Using UPET 0.3.1 with PET-OMAD-S, we search for the pressure at which the density of SiO2 (Ima2) equals 3.1 g/cm³ to within 0.1 g/cm³. Only the following settings can be computed: 0, 4, 8 and 16 GPa.

We begin at 0 GPa, which gives 1.8 g/cm³.

We know that pressure raises the density. With the current value too low, this points to 4 GPa as the next setting, and the run there gives 2.1 g/cm³.

By a linear estimate through the last two runs, the target lies near 17.3 GPa. The run at 16 GPa, the nearest available setting, gives 3.1 g/cm³.

This value is close enough to the target, so the search is finished.

The table below lists all the runs described above, in the order in which they were carried out.

\begin{tabular}{lr}
\hline
pressure (GPa) & density (g/cm³) \\
\hline
0 & 1.8 \\
4 & 2.1 \\
16 & 3.1 \\
\hline
\end{tabular}